Finding the shear strain between [11-20] and [1-100] that gives KNbO3 (R3m) a chosen band gap

This section looks for the shear strain between [11-20] and [1-100] at which the band gap of KNbO3 (R3m) comes to 3.47 eV (to within 0.01 eV). The calculations use r2SCANh in VASP. Runs are possible at 0, +1.5, +3 and +4.5 % and at no other settings.

At 0 %, the starting point, the result is 3.53 eV. With the first setting already at the limit of the range and its result too high, every remaining candidate lies on one side. Next in line is +3 %, with a result of 3.39 eV. A straight line through the last two runs reaches the target at about +1.3 %. The nearest available setting is +1.5 %, which gives 3.46 eV. The value lies inside the tolerance, so the search finishes with three runs.